The task for Cs4Br3Cl (Cmmm) is to find the biaxial strain in the (001) plane that brings its band gap to 4.73 eV, within 0.01 eV, using RPBE+D3 calculations in VASP. Before these calculations, all crystal structures had been relaxed with PBE. Only -1.5, -1, -0.5 and 0 % are available as settings for the runs.

First run at 0 %: 4.65 eV. Undershoot on run one, taken at the limit of the settings. Moving inward to -0.5 %, the value is 4.69 eV. Drawing a straight line through the two latest results puts the target at about -1.00 %, so -1 % is used as the nearest available setting. Result: 4.71 eV. Fitting a straight line to the last pair of runs points to about -1.50 %. At -1.5 %, the nearest setting on offer, the result is 4.73 eV. This meets the tolerance. Search finished.